Finding the pressure that gives GeC (R-3m) the band gap I want

The aim is to locate the pressure for which the band gap of GeC (R-3m) comes to 0.413 eV within 0.030 eV, using LDA in CP2K. Only 0, 1.5, 3, 4.5 and 6 GPa are available as settings for the runs.

A first calculation at 6 GPa comes out at 0.302 eV. The first run used the setting at the very end of the range, and its result was too low, so the search continued with the settings on the only side left, beginning with 3 GPa. It gave 0.536 eV. Drawing a straight line through the two most recent points puts the target near 4.6 GPa, so the next run is at 4.5 GPa, the closest setting available, and it yields 0.393 eV. That is within the tolerance of the target, so the search stops here.